Finding the shear strain between [100] and [001] that gives Pb2SeS (P4/nmm) a target minimum direct gap

Here we search for the shear strain between [100] and [001] that brings the minimum direct gap of Pb2SeS (P4/nmm) to 0.25 eV within 0.01 eV, using rVV10 in VASP 6.6.1. Keep in mind that runs are possible only at 0, +0.75, +1.5 and +2.25 %.

The first run, at 0 %, gives 0.37 eV.

The first run used a setting at one end of the range, and its value came out too high. That leaves only settings on one side, so the next run uses +0.75 %, which gives 0.33 eV.

The linear estimate from the two latest results is about +2.25 %. The closest setting to that is +2.25 %, which gives 0.24 eV.

With this, we are within the tolerance of the target, and no further runs are needed.